For HfV4Se5S5 (P3m1), the question is which pressure yields a density of 5.739 g/cm³, within 0.020 g/cm³. The answer is sought through PBE+D3(BJ) calculations performed with GPAW. The admissible settings are limited to 0, 1, 2 and 4 GPa.

The search begins at 0 GPa, which gives 5.599 g/cm³.

At this stage the result is too low. It is known that pressure raises the density. The search therefore moves to 1 GPa, where the value is 5.744 g/cm³.

With this result inside the tolerance, the search stops.

An interpolation between the runs places the exact value of 5.739 g/cm³ at approximately 0.97 GPa.